Searching crystals of three elements for a target mean nearest-neighbour distance

Target: a mean nearest-neighbour distance of 1.16 Å ± 0.04 Å, among 14 crystals of three elements. Each mean nearest-neighbour distance is calculated individually with PBEsol in VASP.

The candidates and their known mean atomic masses are listed here.

```
candidate  structure  mean atomic mass (u)
Cu3IO          Pm-3m                  66.7
LuH3O3          P6_3                  32.3
In2AsN        Pmc2_1                  79.6
CsAu3Se2       P-3m1                 147.0
SrMgO4        P2_1/c                  29.3
Al3As2P           Cm                  43.6
Nb2Cr2C3      I4/mmm                  46.5
La3PbS4        Pm-3m                  94.0
NbAlO4         I-4m2                  30.6
TaAgS3           R3c                  77.0
Ti2AlCu         P4mm                  46.6
YCuS2          P-4m2                  54.1
Al3NiRu3          Cm                  63.3
MgCoO2        P4/mmm                  28.8
```

In earlier results for crystals of three elements, the mean nearest-neighbour distance is mostly larger where the mean atomic mass is higher. The search relies on this within these crystals.

Starting with CsAu3Se2, we obtain a mean nearest-neighbour distance of 2.66 Å. Too high. The next candidate, LuH3O3, has a lower mean atomic mass of 32.3 u and gives 1.17 Å. This crystal meets the target of 1.16 Å within tolerance, so the search stops.